For TiS3 (P2_1/m), the biaxial strain in the (001) plane is varied until the calculated maximum zone-centre phonon frequency without LO shift equals 525.5 cm⁻¹ within 0.4 cm⁻¹. All runs use PBE+D3(BJ) in GPAW. Only the following settings can be evaluated: -1.5, -1, -0.5 and 0 %.

The starting point is −1 %. The result there is 529.4 cm⁻¹. Since the result exceeds the target and the direction is not yet known, a further run is made at −1.5 %, giving 525.8 cm⁻¹. This meets the tolerance, and the search is complete after two runs.